### Finding the pressure at which Al4CoNi3 (P4/mmm) reaches a target lattice parameter c

Find the pressure at which Al4CoNi3 (P4/mmm) has a lattice parameter c of 11.3454 Å, within 0.0060 Å. The runs use PBEsol in VASP 6.6.1. The available settings are limited to 0, 1.5, 3 and 6 GPa.

At 0 GPa, the first run gives 11.4644 Å. Because pressure usually shortens the lattice parameters, a result that is too high calls for 3 GPa next. It gives 11.4026 Å. A straight line through the last two runs reaches the target at about 5.8 GPa. The nearest available setting is 6 GPa, which gives 11.3454 Å. Close enough to 11.3454 Å, within the tolerance. Done.

The table below collects each run in turn, from first to last.

| pressure (GPa) | c (Å) |
|---|---|
| 0 | 11.4644 |
| 3 | 11.4026 |
| 6 | 11.3454 |